### A worked example: biaxial strain in the (001) plane and the Fermi velocity of TiFe (CsCl type)

The task is to find the biaxial strain in the (001) plane at which TiFe (CsCl type) has a Fermi velocity of 5.8 ×10⁵ m/s. A result within 0.1 ×10⁵ m/s counts. We use r2SCAN in the unnamed plane-wave code. The answer must come from the settings we can actually run. Those are 0, +1.2, +2.4 and +3.6 %, and only those.

The first run is at +2.4 %. It gives 5.6 ×10⁵ m/s. The value is below the target. With a single point we cannot yet see the direction. We try 0 %. The result is 6.0 ×10⁵ m/s.

From a straight line through the last two results, we expect the target near +1.2 %. The nearest setting on offer is +1.2 %. There we get 5.8 ×10⁵ m/s. That meets the tolerance. No further runs are needed.